Which biaxial strain in the (0001) plane gives TiSnS4 (P3m1) the density we want

This search looks for the biaxial strain in the (0001) plane that gives TiSnS4 (P3m1) a density of 4.08 g/cm³, within 0.01 g/cm³. All runs use MACE-MPA-0+D3(BJ) in MACE. The available settings are -2, -1, 0, +1 and +2 %, and no others can be run.

At 0 %, the first calculation gives 3.96 g/cm³. Given that stretching a crystal usually lowers its density, and with the last value too low, the search moves on to -2 %. That run gives 4.08 g/cm³. That lands within the tolerance, so we are done after two runs.